This part asks at which biaxial strain in the (100) plane the volume per atom of Mg2Cd3HgTe6 (Cm) comes to 36.397 Å³, with a tolerance of 0.030 Å³. To answer this, calculations were run with PBE in VASP. Calculations can only be carried out at the following settings: 0, +1, +2 and +3 %.

The value at 0 %, the first setting tried, is 35.745 Å³. Because stretching a crystal usually gives it more volume, and the value at this point is too low, it makes sense to move to +2 %. This run gave 36.196 Å³. From the last two runs, a straight line would reach the target near +2.9 %. Since the nearest available setting is +3 %, the next run uses it and gives 36.389 Å³. Since this lies within the tolerance, no further runs are needed.